### Tuning the band gap of CdTe (wurtzite) by shear strain between [11-20] and [1-100]

Search for the shear strain between [11-20] and [1-100] that brings the band gap of CdTe (wurtzite) to 1.93 eV, within 0.01 eV, using TASK calculations in GPAW 26.7.0. Before these runs the structures were relaxed with a different method, HSE06. Calculations are limited to the settings 0, +1.5, +3 and +4.5 %.

Run 1, at 0 %, gives 1.96 eV.

An end setting was used first and its value is too high. Only one side is left to search, and +1.5 % comes next, with 1.93 eV.

Inside the tolerance, so search finished. Total: two runs.